This search covers 13 crystals that contain sulfur and looks for a density of 4.876 g/cm³ within 0.090 g/cm³, using MACE-MPA-0 as implemented in MACE for one candidate after another.

We have the mean atomic mass for all candidates in hand. Here it is.

| candidate | mean atomic mass (u) |
|---|---|
| SrS2 (I4/mmm) | 50.58 |
| BaCaSO (Cmcm) | 56.37 |
| In4Se2SBr (Cm) | 91.15 |
| Mg2Pb4SeS5 (P3m1) | 93.06 |
| Cu3SbS4 (P-43m) | 55.08 |
| TiP2S6 (Fdd2) | 33.58 |
| LaTiSO6 (P312) | 34.98 |
| Mg3ZnSe2S2 (I4/mmm) | 45.04 |
| Be3HgTe2S2 (R3m) | 68.37 |
| Mg6HgS7 (R-3m) | 40.77 |
| Na10In2Se7S (Pm) | 52.22 |
| GeTeS4 (Cmmm) | 54.75 |
| Sn2Sb2Te3S2 (Cm) | 103.10 |

For crystals that contain sulfur, earlier results show a density that is mostly higher where the mean atomic mass is higher. We let this guide which candidate to try.

We begin with TiP2S6 and obtain 2.091 g/cm³. That is too low, so next we take a crystal with a higher mean atomic mass: Sn2Sb2Te3S2, whose mean atomic mass is 103.10 u. It gives 5.293 g/cm³. From the two latest results, a straight line gives a mean atomic mass of roughly 94.05 u. Among those left, Mg2Pb4SeS5 is nearest with 93.06 u, and its result is 4.814 g/cm³. The result lies within the tolerance, so this crystal is the one we wanted.